# Setting the uniaxial stress of TaGa (Cmmm) by variation of strain along [010] under uniaxial stress

Task: find the strain along [010] under uniaxial stress at which TaGa (Cmmm) has a uniaxial stress of 3.70 GPa (tolerance 0.50 GPa). Calculations are run with PBE in GPAW. No settings other than -3, -1.5, +1.5 and +3 % can be run.

Starting at −3 %, a value of −3.68 GPa is found. Result so far: too low. It is known that more stretching needs more tensile stress. Accordingly, +1.5 % was run next and gave 2.34 GPa.

A straight line through the last two runs reaches the target at about +2.5 %. The nearest available setting, +3 %, gives 4.65 GPa. The target of 3.70 GPa is bracketed by the results for +1.5 % and +3 %, and these settings are neighbours, but both results are outside the tolerance. The search therefore ends without a setting. The closest result is 4.65 GPa, obtained with +3 %. A straight line between the two results gives about +2.4 %.

All runs described above are listed below in the order in which they were carried out.

| strain (%) | uniaxial stress (GPa) |
|---|---|
| −3 | −3.68 |
| 1.5 | 2.34 |
| 3 | 4.65 |